**Searching zirconium-doped crystals that contain oxygen for a chosen change in volume per atom**

There are 10 zirconium-doped crystals that contain oxygen to choose from, and the one wanted has a change in volume per atom of 1.2 %, to within 0.1 %. Its change in volume per atom is found by calculations with r2SCAN in the unnamed plane-wave code, done for one candidate after another.

The distance to the site's neighbours of each candidate is already known from earlier calculations and is listed in the table below.

| candidate | crystal structure | defect | mean distance to neighbours (Å) |
|---|---|---|---|
| BiFeO3 | R3c | Zr-doped, cell of 40 atoms | 2.094 |
| MgTaNbO6 | P-42_1m | Zr-doped, cell of 36 atoms | 2.084 |
| Na3VO4 | I-42m | Zr-doped, cell of 32 atoms | 1.964 |
| RuO2 | P4_2/mnm | Zr-doped, cell of 24 atoms | 2.075 |
| TiZnO3 | R3c | Zr-doped, cell of 40 atoms | 2.022 |
| SrHfTiPbO6 | Pmm2 | Zr-doped, cell of 40 atoms | 2.087 |
| ScInCdO4 | R3m | Zr-doped, cell of 28 atoms | 2.184 |
| KNbO3 | Amm2 | Zr-doped, cell of 40 atoms | 2.098 |
| LaTiO3 | Pnma | Zr-doped, cell of 40 atoms | 2.082 |
| YTaO4 | C2/c | Zr-doped, cell of 24 atoms | 2.247 |

For zirconium-doped crystals that contain oxygen, previous calculations suggest that a larger distance to the site's neighbours usually goes together with a smaller value of the change in volume per atom. The search made use of this trend.

Starting with Zr-doped TiZnO3, the change in volume per atom comes out as 1.8 %.

The value is too high. The next choice is therefore Zr-doped RuO2, which has a larger distance to the site's neighbours of 2.075 Å, and its result is 3.1 %.

Against the rule of thumb, Zr-doped RuO2 gives a value further from the target. So the distance to the site's neighbours is only a rough guide, and more candidates are tried. Since the result is above the target, a crystal with a larger distance to the site's neighbours is chosen next. This is Zr-doped ScInCdO4, whose distance to the site's neighbours is 2.184 Å, and it gives 0.4 %.

The result lies below the target, so Zr-doped KNbO3 is tried next, as its distance to the site's neighbours is smaller (2.098 Å). It gives 1.2 %.

This is within the tolerance of the target, so this crystal is the one that was looked for.